**Identification of a crystal with the required Debye temperature among crystals of four elements**

From 13 crystals of four elements, a crystal with a Debye temperature of 465.4 K, within 20.0 K, is to be found. Candidates are calculated singly with r2SCAN in the unnamed code.

Values of volume per atom already calculated for the candidates are collected in the following table.

```
candidate	volume per atom (Å³)
BaCaSn2O6 (P4/mmm)	13.51
ZrSiN2O (P2_1)	15.69
Al6Co2RhRu3 (Cmmm)	12.66
In3BAs2P2 (R3m)	23.50
ZrHfNb2N4 (P-6m2)	11.20
B4SbAsP2 (Cm)	13.69
Ba3ZrSn2O9 (P4/mmm)	14.36
Li2HgSiSe4 (I-42m)	24.00
ScAlGa2O6 (R3)	9.80
GaIn3SbP3 (R3m)	26.43
Ta3Mo3C4N2 (P2)	10.69
ZnAlSeN (R3m)	15.57
WMoPb2O8 (I-4)	15.01
```

Among crystals of four elements, a larger volume per atom has mostly been found together with a lower Debye temperature in earlier calculations, and the search is guided accordingly.

A Debye temperature of 736.6 K is obtained for B4SbAsP2, the first candidate. The result is too high. In3BAs2P2, whose volume per atom is larger at 23.50 Å³, follows and gives 288.9 K. Since the value is too low, ZrSiN2O is calculated next for its smaller volume per atom of 15.69 Å³. The result is 454.3 K. This crystal is therefore the one that was sought, and the search ends.